# The strain along [1-100] under uniaxial stress that gives V2GaC (P6_3/mmc) a chosen volume per atom

At which strain along [1-100] under uniaxial stress does the volume per atom of V2GaC (P6_3/mmc) reach 11.56 Å³? A deviation of 0.01 Å³ is allowed. The runs use PBEsol in the unnamed plane-wave code. The settings at which a calculation may be performed are restricted to -1, -0.5, 0, +0.5 and +1 %.

A first calculation at +1 % gives 11.65 Å³.

So far the result was too high. It is known that stretching a crystal usually gives it more volume. That pointed to +0.5 % as the next setting. The run gave 11.62 Å³.

The last two runs give a straight line. That line hits the target at roughly -0.50 %. So the next run is at -0.5 %. It yields 11.56 Å³.

The target is 11.56 Å³, and this is within the tolerance. We stop here.

All runs are collected in the table below. The order is the order of calculation.

| strain (%) | volume per atom (Å³) |
|---|---|
| 1 | 11.65 |
| 0.5 | 11.62 |
| -0.5 | 11.56 |